Among 9 crystals of space group Fmm2 that contain tin, one is to be found whose mean nearest-neighbour distance equals 2.5063 Å within a tolerance of 0.0300 Å. The candidates are calculated one after another, with SevenNet-l3i5 in SevenNet.

For all candidates, the mean atomic mass is known in advance. The values are as follows.

```
candidate       mean atomic mass (u)
Li2Ag2Sn2Sb3As                 90.72
Si3SnO8                        27.58
Li2Hg2Sn2Sb3As                109.27
Fe2SnPb3                      142.00
Li2In2Sn2Sb3As                 92.11
FeCu2SnS4                      53.74
ZrSn3O8                        47.95
Si3Ge4Sn                       61.69
Si3Sn                          50.74
```

The selection is guided by earlier results for crystals of space group Fmm2 that contain tin, in which a higher mean atomic mass mostly accompanies a larger mean nearest-neighbour distance. The first candidate chosen is ZrSn3O8. Its mean nearest-neighbour distance is calculated as 1.9472 Å. As the result is too low, Li2In2Sn2Sb3As is taken next, its mean atomic mass of 92.11 u being higher. The calculation gives 2.7875 Å. The linear estimate from the last two results is a mean atomic mass of about 77.33 u. Since Li2Ag2Sn2Sb3As, at 90.72 u, is the closest candidate remaining, it is calculated next, giving 2.7006 Å. As the result is too high, Si3Ge4Sn is taken next, its mean atomic mass of 61.69 u being lower. The calculation gives 2.4273 Å. On the basis of the results obtained and the rule used to guide the search, the required crystal is expected to have a mean atomic mass between 61.69 u and 90.72 u. None of the candidates not yet calculated falls within this interval. The closest value found is that of Si3Ge4Sn, 2.4273 Å, and the search is therefore ended after four runs.